This section determines the strain along [0001] under uniaxial stress at which the density of Ba3BPO7 (P6_3mc) reaches 4.941 g/cm³, within 0.004 g/cm³, using PET-OMAD-S calculations in UPET 0.3.1. Calculations are available only at the settings -1.5, -0.75, 0, +0.75 and +1.5 %.

At 0 %, the initial run gives 4.908 g/cm³. The value obtained so far is too low. Since stretching a crystal usually lowers its density, the next run uses −1.5 %, which gives 4.951 g/cm³. As −1.5 % and 0 % give results on either side of the target, the next setting is −0.75 %. It yields 4.930 g/cm³. No setting in the available range achieves the target of 4.941 g/cm³ within the tolerance. The results for −1.5 % and −0.75 %, which are neighbours, lie on either side of it. The nearer of the two is −1.5 %, at 4.951 g/cm³, and a straight line through both results crosses the target at approximately −1.14 %.

The runs are summarized below in the sequence in which they were made.

```
strain (%)  density (g/cm³)
0                     4.908
−1.5                  4.951
−0.75                 4.930
```